# Finding among crystals of space group Pmn2_1 a crystal with a given density

Which of 11 crystals of space group Pmn2_1 has a density of 8.21 g/cm³, within 0.10 g/cm³? The density is calculated for one candidate at a time with PBE in VASP. The candidates are listed below together with their mean atomic mass, which does not need to be calculated.

```
candidate	mean atomic mass (u)
Sc2HfPbO6	57.2
Sc2TiPbO6	44.1
CrFeBSb	60.1
Sc2ZrPbO6	48.4
HfGeO4	52.5
ZrTiGe2	71.1
TiCO4	20.6
NiPtGe2	99.8
ZrPdSi2	63.5
InNi2Sb	88.5
CuAg2Sn	99.5
```

Previous results for crystals of space group Pmn2_1 point to a common trend, in which candidates with a higher mean atomic mass mostly have a higher density. This trend is used to pick the next candidate.

The first calculation is for CuAg2Sn. Its density comes out as 9.25 g/cm³. The result is above the target. The search therefore moves to a crystal with a lower mean atomic mass, InNi2Sb (88.5 u), which gives 8.56 g/cm³. Since the value is too high, a candidate with a lower mean atomic mass is chosen next. This is ZrTiGe2, whose mean atomic mass is 71.1 u, and its result is 6.69 g/cm³. At this point the workflow stops. The rule used to choose candidates, together with the results gathered, places the wanted mean atomic mass between 71.1 u and 88.5 u. None of the candidates not yet computed has a value in that interval, so no further run is started. The nearest result was that of InNi2Sb, 8.56 g/cm³.